At which biaxial strain in the (001) plane does the density of Na2HgO2 (I4/mmm) reach 6.6 g/cm³, within 0.1 g/cm³? Calculations with PBE+D3(BJ) in VASP answer this. Only the values -4.5, -3, -1.5 and 0 % can be sampled in the calculations.

The starting point is 0 %. It gives 6.0 g/cm³.

The last value was too low. It is known that stretching a crystal usually lowers its density. This points to -1.5 % as the next setting. The run gave 6.2 g/cm³.

From a straight line through the last two points, the target lies at about -4.5 %. The run at -4.5 % gives 6.5 g/cm³.

The value is within the tolerance. No further runs are needed. The search took three runs.